To find the biaxial strain in the (0001) plane at which the minimum direct gap of Sn3SeS5 (P3m1) is 0.977 eV, within 0.007 eV, I ran a series of calculations with LDA in GPAW. I should add that the structures used here had already been relaxed with PBE+D3(BJ). Runs are possible only at -0.75, 0, +0.75 and +1.5 %, so that is the set of settings to choose from.

The first run, at +1.5 %, gave 0.840 eV. Because the run at the end of the range already gave too low a value, the remaining candidates all lay on one side of it. Of those, +0.75 % was next, and it gave 0.961 eV.

That step went the right way but not far enough, so I went further on to 0 %, which gave 0.996 eV. The search ended without a match. The target of 0.977 eV lies between the results for the neighbouring settings 0 % and +0.75 %, but neither comes within the tolerance. +0.75 % is the closer one, giving 0.961 eV. Interpolating linearly between the two, the target would be reached at about +0.41 %.